A band gap of 1.612 eV, within 0.070 eV, is the target for a search among 12 crystals that contain indium. Each candidate is calculated in turn with WC in Quantum ESPRESSO.

The mean nearest-neighbour distance of each candidate is known from earlier calculations and is listed below.

| candidate | structure | mean nearest-neighbour distance (Å) |
|---|---|---|
| Al2InSb3 | P3m1 | 2.687 |
| GaInCu2O4 | P2/m | 1.891 |
| Al2InP3 | P3m1 | 2.395 |
| Al2InAs3 | P3m1 | 2.477 |
| ZnIn2 | fluorite | 2.819 |
| InN | rock salt | 2.325 |
| ScInO3 | R-3 | 2.073 |
| Al2InBi3 | P3m1 | 2.773 |
| ScAlInN3 | P3m1 | 2.173 |
| La3InO | Pm-3m | 2.715 |
| AlInAu6 | P4/mmm | 2.855 |
| InAlSb2 | P-4m2 | 2.712 |

Among crystals that contain indium, a larger mean nearest-neighbour distance has mostly gone with a smaller band gap in earlier results. The choice of candidate is guided by this.

The band gap of Al2InSb3, taken first, comes out as 0.657 eV.

A smaller mean nearest-neighbour distance is sought because the last value is too low. The candidate Al2InP3 (2.395 Å) is taken and gives 1.160 eV.

A linear estimate from the last two results places the target at a mean nearest-neighbour distance near 2.133 Å. The closest remaining candidate is ScAlInN3, at 2.173 Å, which yields 1.650 eV.

This crystal is therefore the one sought, and the search ends after three runs.